## Share of P replaced by As and the volume per atom of InP (zinc blende)

The task is to find the share of P replaced by As at which InP (zinc blende) has a volume per atom of 26.59 Å³, to within 0.20 Å³. Calculations with MACE-MPA-0, run in MACE 0.3.16, are used for this. Calculations are available only at the following settings: 0, 25, 50, 75 and 100 %.

The first run, at 100 %, gives 29.72 Å³. An extreme setting was used first, and the value it produced is above the target. Because no setting lies further out, the search proceeds inward to 75 %, which gives 28.87 Å³. The last two results, joined by a straight line, meet the target at about 8 %. At 0 %, the available setting closest to this, the result is 26.72 Å³. The target is reached at 0 %, with 26.72 Å³, after three runs in total.